For LiAlO2 (R-3m), we want to find the pressure at which the mean nearest-neighbour distance comes to 1.9432 Å, within 0.0006 Å. We answer this with calculations using rigid-ion Morse in LAMMPS 22 Jul 2025. The settings available to us are limited to 0, 1.5, 3 and 4.5 GPa, so the search has to stay within these values.

The search starts at 0 GPa, where the result is 1.9477 Å. At this point the result is too high. Here a basic fact helps us: pressure usually brings the atoms closer together. Following it, we choose 3 GPa for the next run and obtain 1.9389 Å. A straight line through the last two runs reaches the target at about 1.5 GPa. The nearest setting available is 1.5 GPa, and it gives 1.9432 Å. Because this is within the tolerance, the search is finished after three runs.